I search 12 crystals of space group P4/nmm for a Debye temperature of 306.9 K ± 10.0 K, calculating one candidate after another with PET-MAD-S 1.6 in UPET. Earlier calculations supply the following mean nearest-neighbour distances for the candidates.

<table>
<tr><th>candidate</th><th>mean nearest-neighbour distance (Å)</th></tr>
<tr><td>LaRuC</td><td>2.4216</td></tr>
<tr><td>ZrHfN2</td><td>2.2619</td></tr>
<tr><td>TiInN2</td><td>2.1255</td></tr>
<tr><td>NaMgAs</td><td>2.7695</td></tr>
<tr><td>NaMgP</td><td>2.6926</td></tr>
<tr><td>CaIF</td><td>2.6714</td></tr>
<tr><td>CaCdBiF</td><td>2.6982</td></tr>
<tr><td>TaNbN</td><td>2.2259</td></tr>
<tr><td>NaMgSb</td><td>2.9808</td></tr>
<tr><td>Mg4SiGe</td><td>2.7473</td></tr>
<tr><td>ZrWN</td><td>2.2445</td></tr>
<tr><td>NaMgBi</td><td>3.0538</td></tr>
</table>

Earlier results for crystals of space group P4/nmm show that those with a larger mean nearest-neighbour distance mostly have a lower Debye temperature. I use this to guide the choice.

My first run is for NaMgBi. The Debye temperature is 206.6 K.

Too low. I pick NaMgAs, with a smaller mean nearest-neighbour distance of 2.7695 Å, and get 334.3 K.

The result is above the target. Next is NaMgSb, whose mean nearest-neighbour distance is larger at 2.9808 Å. It gives 281.3 K.

Search ended without a match. The results and the guiding rule point to a mean nearest-neighbour distance between 2.7695 Å and 2.9808 Å, but none of the remaining candidates falls in that interval. Closest result: NaMgSb, with 281.3 K.